Task: find the share of Mg replaced by Zn at which the Debye temperature of MgO (rock salt) reaches 592 K within 20 K, using PET-OMat-S calculations in UPET 0.3.1. The search is restricted to the settings 0, 25, 50, 75 and 100 %.

The first run, at 100 %, gives 451 K.

Since the first run, at an end setting, already gave a value that is too low, only one side is left. Next: 50 %, giving 635 K.

The target lies between the results at 50 % and 100 %, so 75 % comes next and gives 536 K.

The target 592 K lies between the results for 50 % and 75 %, but neither is within the tolerance. Closest is 50 %, with 635 K. A straight line between the two reaches the target at about 61 %.

The table lists every run above in order of execution.

<table>
<tr><th>share replaced (%)</th><th>elastic Debye temperature (K)</th></tr>
<tr><td>100</td><td>451</td></tr>
<tr><td>50</td><td>635</td></tr>
<tr><td>75</td><td>536</td></tr>
</table>